### Finding the biaxial strain in the (110) plane that gives Mg2ZnCdO4 (P4/mmm) a chosen strain normal to the plane

Calculations with PBE, run in SIESTA 5.4.2, can tell us at which biaxial strain in the (110) plane the strain normal to the plane of Mg2ZnCdO4 (P4/mmm) comes to −1.340 %, within a tolerance of 0.100 %. It helps to keep in mind that the calculations cover just -2, -1, +1 and +2 %, and nothing beyond these settings.

At −2 %, the starting point, the result is 1.347 %. The value so far is too high. Since a crystal that is stretched in a plane usually gets thinner across it, the next setting to try is −1 %, on the side this points to. It gives 0.621 %.

If the result changed in a straight line, the target would lie at about +1.7 %. The run at +2 %, the nearest available setting, gives −1.354 %. The target of −1.340 % has now been reached closely enough, and the search finishes after three runs.